# Selection among crystals of the WC type of a crystal with a prescribed transverse speed of sound

Among 9 crystals of the WC type, a crystal is sought whose transverse speed of sound is 2.0 km/s, to within 0.1 km/s. For this purpose the transverse speed of sound is calculated candidate by candidate with PBEsol using the unnamed code.

The table below lists the volume per atom of the candidates, as obtained in earlier calculations.

```
candidate	volume per atom (Å³)
WC	10.286
AlAg	16.201
RhW	14.533
CuIr	13.015
CuAg	14.218
WN	10.056
NbC	11.349
AuPt	16.002
AuRu	15.171
```

The selection makes use of the observation, from earlier results for crystals of the WC type, that a larger volume per atom is mostly accompanied by a lower transverse speed of sound.

1. The calculation is first performed for CuIr, yielding a transverse speed of sound of 2.4 km/s.
2. This result is too high, so a crystal with a larger volume per atom is taken next: CuAg, with a volume per atom of 14.218 Å³. It gives 2.1 km/s.

This crystal is therefore the one that was sought, and the search ends.